Finding the strain along [0001] under uniaxial stress that gives a target mean nearest-neighbour distance for GeC (P6_3mc)

Target: mean nearest-neighbour distance of GeC (P6_3mc) equal to 1.9424 Å within 0.0020 Å, varying strain along [0001] under uniaxial stress. Method PBEsol, code unnamed. Only -4.5, -3, -1.5 and 0 % can be run, and nothing in between.

A first run at −1.5 % yields 1.9607 Å.

The last value is too high, and stretching a crystal usually moves its atoms apart. The next setting is therefore −3 %, with a result of 1.9428 Å.

This meets the target within the tolerance. Total: two runs.